## Minimum direct gap of ScAl2InN4 (I-4) as a function of biaxial strain in the (001) plane

The question addressed is at which biaxial strain in the (001) plane the minimum direct gap of ScAl2InN4 (I-4) comes to 2.629 eV, within 0.007 eV. It is answered with PBE calculations in Quantum ESPRESSO. Only the settings -1, 0, +1 and +2 % are available for runs.

At 0 %, a value of 2.667 eV is obtained in the first run. The value lies above the target. To establish the direction, a further run is made at +2 %, which gives 2.557 eV.

From a straight line through the two most recent results, the target is expected near +0.7 %. At +1 %, the closest available setting, 2.634 eV is obtained. This is within the tolerance, and the search ends after three runs.